This search looks for the shear strain between [001] and [110] at which the mean nearest-neighbour distance of NaNbO3 (P4mm) comes to 2.017 Å, within 0.001 Å. Each run uses PBEsol in SIESTA. Only the values 0, +1.8, +3.6 and +5.4 % can be sampled in the calculations.

The first run, at +1.8 %, gives 2.025 Å. Too high so far. To find the direction, a second run is made at 0 %, giving 2.050 Å. The last step went the wrong way. The next run is at +5.4 %, on the other side, and gives 2.018 Å. This value is close enough to the target. The search is complete after three runs.

The following table gives all runs above, in the sequence in which they were made.

| strain (%) | mean nearest-neighbour distance (Å) |
|---|---|
| 1.8 | 2.025 |
| 0 | 2.050 |
| 5.4 | 2.018 |